The 8 crystals of three elements are searched for a minimum direct gap of 1.120 eV, within 0.050 eV, by calculating one candidate at a time with r2SCAN+D3(BJ) in GPAW. Already known for all candidates is the mean atomic mass:

| candidate | mean atomic mass (u) |
|---|---|
| Ga3SbAs2 (I-4m2) | 80.1 |
| ZnCdSe2 (P3m1) | 83.9 |
| GaInTe2 (P6_3mc) | 109.9 |
| TiPbBr6 (P312) | 91.8 |
| AlGaTe2 (P3m1) | 88.0 |
| ZrHfS4 (C2/m) | 66.3 |
| Ga4AsP3 (P-4m2) | 55.8 |
| MgSnO3 (P4mm) | 38.2 |

Among crystals of three elements, those with a higher mean atomic mass have mostly had a smaller minimum direct gap in earlier results, and the choice of candidates follows this. The first candidate is Ga3SbAs2, with a minimum direct gap of 0.594 eV. Too low, hence a lower mean atomic mass. Ga4AsP3, at 55.8 u, gives 1.842 eV. A straight line through the last two results puts the target at a mean atomic mass of about 69.9 u. Of those left, ZrHfS4 comes nearest (66.3 u) and gives 1.224 eV. Mean atomic mass of the wanted crystal, as inferred from the results and the search rule: between 66.3 u and 80.1 u. No untried candidate lies in this range, so the search stops here. The closest value, 1.224 eV, belongs to ZrHfS4.